## A wanted maximum zone-centre phonon frequency without LO shift sought among crystals of space group Amm2

Among 15 crystals of space group Amm2, one with a maximum zone-centre phonon frequency without LO shift of 376.84 cm⁻¹, within 20.00 cm⁻¹, is sought. The maximum zone-centre phonon frequency without LO shift is calculated for one candidate after another with MACE-MPA-0 in MACE.

Values of the mean atomic mass are known for all candidates and are summarised below.

| candidate | mean atomic mass (u) |
|---|---|
| Ba3ZrNbSnO9 | 57.3 |
| LiNi3Cu3Ge | 55.8 |
| InBi3Se2O4 | 96.4 |
| Co3PtSi4 | 60.5 |
| NbSn2BiO6 | 63.5 |
| Nb3CN2 | 53.1 |
| IrWO5 | 65.2 |
| VMnB2 | 31.9 |
| Ta2Nb3C2N3 | 70.7 |
| Ba2TiRuO6 | 52.0 |
| CrW2As2C | 96.9 |
| Ca2ZrTiO6 | 31.5 |
| PdPt3Si2 | 124.6 |
| YbZrSi2 | 80.1 |
| Ba2SrTi3O9 | 43.3 |

It is known from earlier results for crystals of space group Amm2 that the maximum zone-centre phonon frequency without LO shift is mostly lower when the mean atomic mass is higher. The search is directed accordingly. IrWO5 is calculated first and yields 804.53 cm⁻¹. As the value is too high, PdPt3Si2 is calculated next, its mean atomic mass being higher at 124.6 u. The result is 382.96 cm⁻¹. The crystal sought is thus found after two runs.